I wanted to find the strain along [001] under uniaxial stress at which ZrHfTe2Se2 (P2/m) has a density of 6.50 g/cm³, give or take 0.01 g/cm³, and used rVV10 in the unnamed code to get there. Keep in mind that I can only compute at -2.4, -1.2, 0, +1.2 and +2.4 %.

I started at +2.4 % and got 6.45 g/cm³. So far the value is too low. We know that stretching a crystal usually lowers its density, so the next setting I tried was 0 %. It gave 6.55 g/cm³. Linearly, the last two runs point to about +1.2 %. I used +1.2 %, the nearest available setting, which comes out at 6.50 g/cm³. That is within the tolerance, so I stopped there.